**Search among crystals that contain selenium for a specified band gap**

The question addressed here is which of 11 crystals that contain selenium reaches a band gap of 1.0 eV, with a tolerance of 0.1 eV. It is answered by calculating the band gap with LDA in GPAW 26.7.0, candidate by candidate. The calculations start from structures that had already been relaxed at the r2SCAN level.

For all candidates, the mean atomic mass is available in advance, as shown below.

| candidate | mean atomic mass (u) |
|---|---|
| In3AgSbAsSe2 (Pmm2) | 100.87 |
| GaAgHg2Se2S2 (Fmm2) | 100.10 |
| Cd4Te2SeS (P3m1) | 101.98 |
| Mg2Cd2TeSeS2 (Amm2) | 68.02 |
| MnSe (zinc blende) | 66.95 |
| BeCd2SeS2 (Imm2) | 62.82 |
| Ge6Te3Se2S (C2/m) | 84.05 |
| Au2GeSe3 (Imm2) | 117.25 |
| MgBeSe2 (P3m1) | 47.81 |
| Li2GeSe3 (Imm2) | 53.90 |
| Mg3Zn3SeS5 (P3m1) | 42.36 |

Previous results for crystals that contain selenium suggest that the band gap is mostly smaller when the mean atomic mass is higher, and the candidates are chosen accordingly. Calculated first, GaAgHg2Se2S2 gives a band gap of 0.0 eV. With the value too low, Mg2Cd2TeSeS2 is chosen next for its lower mean atomic mass of 68.02 u. The calculation returns 0.9 eV. This is close enough to the target of 1.0 eV, and the search concludes with this crystal after two runs.